The question is which of 10 crystals that contain iodine has a density of 5.3 g/cm³, within 0.1 g/cm³. The density is calculated one candidate at a time with optB88-vdW in CP2K.

The following table gives the mean atomic mass of all candidates. These values were available before the search.

| candidate | structure | mean atomic mass (u) |
|---|---|---|
| NaIO4 | I4_1/a | 36 |
| CsRbIBr | P4/mmm | 106 |
| Cs2HfI6 | Fm-3m | 134 |
| Tl2SnPbI6 | P4/m | 150 |
| Rb4I3Br | Pm-3m | 100 |
| CsI3 | Pnma | 128 |
| SnPbI4 | R-3m | 139 |
| SrIBr | P3m1 | 98 |
| Ba2C2S2IN2Cl | Pm | 55 |
| CdGe2I6 | P-3m1 | 113 |

Within crystals that contain iodine, the mean atomic masses and densities from earlier results mostly rise together. A higher mean atomic mass thus points to a higher density. This guides which candidate is tried next. First, CsRbIBr is calculated. The result is 3.5 g/cm³. The value is below the target. The next candidate needs a higher mean atomic mass. Tl2SnPbI6 has 150 u and gives 5.3 g/cm³. The tolerance is met by this crystal. The search took two runs in total.